Among 13 crystals that contain iodine, we want one with a volume per atom of 17.320 Å³, accepting a deviation of up to 0.900 Å³. The candidates are run one by one with PET-MAD-S 1.6+D3(BJ) in UPET 0.3.1. Below is the mean atomic mass of each candidate, which is available before any of the new calculations.

```
candidate           mean atomic mass (u)
H2C6S2I2O (P-1)                       31
CuI (P4/nmm)                          95
CuI (zinc blende)                     95
Mg3ZnI8 (P-3m1)                       96
BiSbS2I2 (Pmc2_1)                    108
Ag4I3Cl (Pm-3m)                      106
Rb2SrSnIBr5 (Pmmm)                    90
ZrI4 (P2/c)                          120
SrCdI2F2 (R-3m)                       82
ZnCdAsI (R3m)                         95
HI (Cmc2_1)                           64
ICl3F12 (Cm)                          29
Bi2TeI (R-3m)                        168
```

We let earlier results guide the search. For crystals that contain iodine, those with a higher mean atomic mass have mostly shown a larger volume per atom.

We started with ICl3F12, which gives 15.162 Å³.

This falls short of the target. A candidate with a higher mean atomic mass is needed, and H2C6S2I2O, with a mean atomic mass of 31 u, gives 17.204 Å³.

The result lies close enough to 17.320 Å³, which makes this crystal the one we wanted. The search ended after two runs.